Finding the biaxial strain in the (110) plane that gives GaN (zinc blende) a chosen mean nearest-neighbour distance

At which biaxial strain in the (110) plane does the mean nearest-neighbour distance of GaN (zinc blende) reach 1.9505 Å, within 0.0010 Å? Calculations with PBEsol+D3(BJ) in the unnamed plane-wave code answer this. Runs can be made at -1.2, 0, +1.2 and +2.4 % only.

At 0 %, the first result is 1.9368 Å. So far the value was too low. The search moved to +2.4 % because stretching a crystal usually moves its atoms apart. This run gave 1.9501 Å. The result lies within the tolerance. No further runs were needed.